# Crystals that contain carbon: identification of a crystal with a specified minimum direct gap

Target: a minimum direct gap of 0.7 eV within 0.1 eV, among 13 crystals that contain carbon. Each candidate was calculated individually with WC using Quantum ESPRESSO 7.5. Atomic positions and cell parameters were taken from earlier relaxations with PBEsol. The candidates and their known values of mean atomic mass are given in the table below.

```
candidate        mean atomic mass (u)
LiC (Immm)                        9.5
Ge2PbC3 (P3m1)                   64.7
SrHfCO (P3m1)                    73.5
NaAsCO (R3m)                     31.5
Si4GeC5 (I-4m2)                  24.5
SrSnCO (P3m1)                    58.6
K4HgCS (R3m)                     57.3
Si4SnC5 (R3m)                    29.1
SrGeCO (P3m1)                    47.1
SrZrCO (P3m1)                    51.7
ZrSiC2 (R3m)                     35.8
TiSiC2 (R3m)                     25.0
HfSiC2 (R3m)                     57.6
```

For crystals that contain carbon, earlier results indicate that the minimum direct gap tends to be smaller when the mean atomic mass is higher. This was used to select the next candidate.

1. First, ZrSiC2 was calculated. The result is 1.0 eV.
2. The value lies above the target. SrGeCO, whose mean atomic mass is higher at 47.1 u, was calculated next and gives 1.5 eV.
3. The result for SrGeCO moved away from the target, contrary to the rule of thumb, so the mean atomic mass alone does not determine the outcome. The search was continued. To lower the result, a candidate with a higher mean atomic mass was selected: Ge2PbC3, with 64.7 u. It gives 0.7 eV.

The result matches the target of 0.7 eV within the tolerance, so this is the crystal sought.